This brief records a search for the share of Cu replaced by Au that brings the density of MgCuSn (half-Heusler) to 7.84 g/cm³, to within 0.10 g/cm³, using PET-MAD-S 1.6 as implemented in UPET. Calculations are available only at the following settings: 0, 25, 50, 75 and 100 %.

At 100 %, the initial calculation yields 8.44 g/cm³.

An extreme setting was used for the first run, and the resulting value exceeded the target. The remaining settings all lie on one side of it. Of these, 75 % came next and gave 7.85 g/cm³. This lies within the tolerance, and the search ends here.